We look for a crystal with an elastic constant C33 of 296.0 GPa, allowing 10.0 GPa. There are 9 candidates, all crystals of three elements. The calculations use PET-OMat-S in UPET 0.3.1, one candidate at a time.

Earlier calculations give the mean nearest-neighbour distance of each candidate. The table lists them.

| candidate | structure | mean nearest-neighbour distance (Å) |
|---|---|---|
| ScVHg | I4mm | 2.8965 |
| TaCr4C5 | R-3m | 2.0717 |
| Hg7Te5Se2 | R3m | 2.8093 |
| CrRu3Si4 | R3 | 2.3769 |
| Y3In2N5 | R-3m | 2.4078 |
| V2GeSn | P3m1 | 2.5790 |
| Y5Ga2N7 | R3m | 2.1469 |
| AlW2N | P6_3/mmc | 2.3375 |
| MoSiC2 | P6_3mc | 1.9294 |

Earlier results for crystals of three elements help here. In these, the elastic constant C33 is mostly lower when the mean nearest-neighbour distance is larger.

The calculation for AlW2N comes first. It gives an elastic constant C33 of 470.0 GPa. That is too high. So a crystal with a larger mean nearest-neighbour distance is next: Hg7Te5Se2, with 2.8093 Å. It gives 60.9 GPa. A linear estimate from the last two results gives a mean nearest-neighbour distance of about 2.5382 Å. The closest remaining candidate is V2GeSn (2.5790 Å). Its result is 240.5 GPa. The last two results give a straight line. The target lies at a mean nearest-neighbour distance of about 2.5078 Å. Of the candidates left, Y3In2N5 is closest (2.4078 Å). It gives 292.4 GPa. This crystal matches the target. The search ends.